# Screening crystals that contain silver for a wanted effective hole mass

Which of these 11 crystals that contain silver has an effective hole mass of 2.4 mₑ, to within 0.1 mₑ? We work through them one at a time with r2SCAN in VASP. From earlier calculations we already know the band gap of every candidate. Here they are:

| candidate | band gap (eV) |
|---|---|
| Al2AgAsSe2 (I-4m2) | 1.4 |
| CdAg2SnS4 (Pmn2_1) | 0.7 |
| MgAg2GeSe4 (I-4) | 1.0 |
| AlAgHg2Te4 (I-42m) | 0.5 |
| AgBr (rock salt) | 1.2 |
| CsAg2IBrCl (Amm2) | 2.7 |
| AgGaS2 (I-42d) | 1.5 |
| Sc2AgAsSe2 (I-4m2) | 1.3 |
| Na2Ag7P3 (C2/m) | 0.9 |
| Ag2WO4 (spinel) | 2.0 |
| Ag2GePbO4 (Ama2) | 1.7 |

To pick candidates we lean on earlier results for crystals that contain silver: those with a larger band gap mostly have a larger effective hole mass.

1. The first candidate is CdAg2SnS4. Its effective hole mass comes out as 0.4 mₑ.
2. Since we fell short, we look for a larger band gap. Ag2WO4, at 2.0 eV, gives 2.4 mₑ.

This is close enough to the target of 2.4 mₑ, and the search ends with this crystal after two runs.